**The mean nearest-neighbour distance of Si2GeO6 (C222) as a function of the pressure**

Using the unnamed code with PBEsol, we search for the pressure at which the mean nearest-neighbour distance of Si2GeO6 (C222) comes to 1.6142 Å within 0.0010 Å. The calculations are limited to a fixed set of settings, namely 0, 3, 6, 9 and 12 GPa.

A first calculation at 0 GPa yields 1.6293 Å. It is well established that pressure usually brings the atoms closer together. With the current value too high, the sensible next choice is 6 GPa, and it yields 1.6139 Å. This meets the tolerance, and the search ends here, having taken two runs in total. Interpolated between the runs, the exact target of 1.6142 Å falls at approximately 5.88 GPa.